# Minimum direct gap of AlGa2P3 (I-4m2) as a function of strain along [100] under uniaxial stress

Goal of this search: a minimum direct gap of 2.420 eV for AlGa2P3 (I-4m2), with a tolerance of 0.004 eV. The setting varied is strain along [100] under uniaxial stress. Calculations use HSE06@PBE in GPAW 26.7.0. All structures come from an earlier relaxation with PBEsol. The choice of settings is fixed. Calculations can be done at -0.5, 0, +0.5 and +1 %, and at no other values.

The first run, at 0 %, gives 2.506 eV. Too high, then. With one run, the direction is not yet clear. We try +0.5 % next and get 2.464 eV. Next comes a linear estimate. The last two runs point to about +1.02 %. At +1 %, the closest setting, the result is 2.420 eV. This is within the tolerance. The search ends.

Here are the runs, in the order in which they were carried out.

<table>
<tr><th>strain (%)</th><th>minimum direct gap (eV)</th></tr>
<tr><td>0</td><td>2.506</td></tr>
<tr><td>0.5</td><td>2.464</td></tr>
<tr><td>1</td><td>2.420</td></tr>
</table>